Finding a crystal with a chosen ionisation energy among films that contain germanium

Our goal is a crystal with an ionisation energy of 7.387 eV, within 0.100 eV, chosen from 8 films that contain germanium. The calculations use PBEsol in VASP 6.6.1, and we run them for one candidate at a time.

Before we begin, it helps to look at the mean nearest-neighbour distance of each candidate. The values come from earlier calculations and are shown below.

| candidate | crystal structure | film | mean nearest-neighbour distance (Å) |
|---|---|---|---|
| SiGeO4(110) | C222_1 | 5.0 Å | 1.662 |
| Sc2GeTe4(100) | I-4m2 | 5.8 Å | 2.760 |
| HfGeO4(010) | P2_1/m | 7.8 Å | 1.811 |
| ZrGeO4(001) | I4_1/a | 5.3 Å | 1.834 |
| Cu2GeSe3(010) | Cc | 11.8 Å | 2.364 |
| Ge3Sn2O10(001) | – | 7 Å, Sn at the surface | 1.908 |
| Tl2FeGeTe4(100) | I-42m | 12.3 Å | 2.789 |
| Ge2BiSbTe5(010) | Cm | 6.1 Å | 2.760 |

Earlier calculations on films that contain germanium show a trend that guides our choice: crystals of this kind with a larger mean nearest-neighbour distance mostly have a lower ionisation energy. First we take SiGeO4(110), for which the ionisation energy is 8.486 eV. The result is above the target. Moving to a larger mean nearest-neighbour distance leads to Ge3Sn2O10(001), whose mean nearest-neighbour distance is 1.908 Å. The calculation gives 5.689 eV. Joining the last two results with a straight line points to a mean nearest-neighbour distance near 1.759 Å. We choose HfGeO4(010), whose mean nearest-neighbour distance of 1.811 Å is closest, and get 7.361 eV. This lies close enough to 7.387 eV, so the search ends with this crystal after three runs.